## Finding the strain along [001] under uniaxial stress at which BaTe (rock salt) has the desired uniaxial stress

The question is at which strain along [001] under uniaxial stress the uniaxial stress of BaTe (rock salt) reaches -0.8 GPa, within 0.2 GPa. I answered it with PBE calculations in CP2K. We can run the calculations at -2.4, -1.2, +1.2 and +2.4 % and at no other setting.

A first calculation at +1.2 % returns 0.7 GPa.

So far the value is too high. The next setting follows from the fact that more stretching needs more tensile stress, which points to -1.2 %. Its result is -0.8 GPa. That result is within the tolerance of the target, which ends the search.